We look for a crystal among 10 crystals of space group I-4m2 whose maximum zone-centre phonon frequency without LO shift is 263.77 cm⁻¹, to within 10.00 cm⁻¹. Each candidate is calculated separately with PBEsol, using SIESTA 5.4.2. The following table gives, for each candidate, the mean nearest-neighbour distance as found in earlier calculations.

| candidate | mean nearest-neighbour distance (Å) |
|---|---|
| KScF4 | 2.044 |
| In3AsN2 | 2.282 |
| GeBiAsTe4 | 2.955 |
| Zn2Cd3TeS4 | 2.463 |
| CsRbCuBr4 | 2.734 |
| Zn2CdO3 | 2.013 |
| Ge4Sn | 2.544 |
| Ge4C | 2.261 |
| LiZnAgS2 | 2.509 |
| HfNbO4 | 2.039 |

Previous results for crystals of space group I-4m2 suggest a rule we can use here: a larger mean nearest-neighbour distance mostly comes with a lower maximum zone-centre phonon frequency without LO shift. We pick candidates accordingly. Run 1: In3AsN2, which gives 470.43 cm⁻¹. The value exceeds the target. A candidate with a larger mean nearest-neighbour distance is CsRbCuBr4 (2.734 Å), and its result is 235.82 cm⁻¹. Since we are below the target, we move to a smaller mean nearest-neighbour distance. Ge4Sn, at 2.544 Å, gives 261.82 cm⁻¹. That meets the target of 263.77 cm⁻¹, so the search stops with this crystal.